Among 10 crystals of space group Pm-3m, we look for one whose mean nearest-neighbour distance lies within 0.0100 Å of 2.2754 Å. The calculations use SevenNet at the SevenNet-l3i5 level, one candidate at a time.

For all candidates, the mean atomic mass is available in advance:

```
candidate  mean atomic mass (u)
Ho3ScN4                   74.47
Ti3InN                    54.49
Hf4C3N                    95.50
Hf3VN4                    80.31
Zr3HfN4                   63.52
Ti3VN4                    31.32
CeIr3B                   145.52
Mg3ZnO4                   25.29
Zr3VN4                    47.58
Ba3SiO                    91.21
```

Earlier results for crystals of space group Pm-3m show that those with a higher mean atomic mass mostly have a larger mean nearest-neighbour distance, and this guides the choice of the next candidate. The first candidate is Hf4C3N, with a calculated mean nearest-neighbour distance of 2.3088 Å. Too high. The next choice is Ba3SiO, whose mean atomic mass of 91.21 u is lower, and it yields 2.9393 Å. This goes against expectation: Ba3SiO brings the value further from the target, so factors other than the mean atomic mass play a part. The search proceeds. As the value exceeds the target, a crystal with a lower mean atomic mass is chosen next. This is Mg3ZnO4, at 25.29 u, and the result is 2.1393 Å. Drawing a straight line through the two most recent results points to a mean atomic mass near 36.50 u. We therefore try Ti3VN4 (31.32 u) and obtain 2.1149 Å. The rule of thumb fails for Ti3VN4, whose result lies further from the target. The mean atomic mass alone does not decide the outcome, and the search carries on. As the value falls short of the target, a crystal with a higher mean atomic mass is chosen next. This is Ti3InN, at 54.49 u, and the result is 2.2752 Å. The value is close enough to 2.2754 Å, so this is the crystal required.